Among 10 crystals of space group P6_3/mmc, the question is which has a Sommerfeld coefficient of 0.835 mJ/(K²·mol of atoms), within 0.200 mJ/(K²·mol of atoms). To answer it, candidates are calculated in turn with PBEsol+DMFT in w2dynamics 1.1.5 on the bands of Quantum ESPRESSO 7.5. Before these calculations, the structures had been relaxed with another method, r2SCAN. The calculations assume a paramagnet at 600 K.

Earlier calculations give the quasiparticle mass enhancement for every candidate, as listed below.

```
candidate  mass enhancement
MgVN2                 1.611
V2GeC                 1.196
TaNi3                 1.174
Ti3GeC2               1.093
Ti3GaN2               1.196
Fe3Ge                 4.026
Ti2S                  1.198
TiAl3                 1.146
V2SnC                 1.261
Pd                    1.299
```

Earlier data on crystals of space group P6_3/mmc show a tendency that helps here. Those with a larger quasiparticle mass enhancement mostly also have a larger Sommerfeld coefficient, and the next candidate is chosen accordingly.

1. We begin with TaNi3. Its Sommerfeld coefficient comes out as 1.685 mJ/(K²·mol of atoms).
2. Because this is too high, we try Ti3GeC2, which has a smaller quasiparticle mass enhancement (1.093), and obtain 0.915 mJ/(K²·mol of atoms).

The search ends with this crystal, after two runs.